Worked exercise: using PBE in the unnamed code, determine the share of Sb replaced by As for which the band gap of TiCoSb (half-Heusler) equals 1.073 eV to within 0.010 eV. We are restricted to the settings 0, 25, 50, 75 and 100 %, since runs are possible at these and at no others.

A first calculation at 50 % yields 1.128 eV. This is too high, and a single run cannot tell us which way to go, so a second run is made at 25 %. It gives 1.101 eV. The last step went the right way but not far enough, so we go further, to 0 %. This gives 1.068 eV. This is within the tolerance, so the search stops here.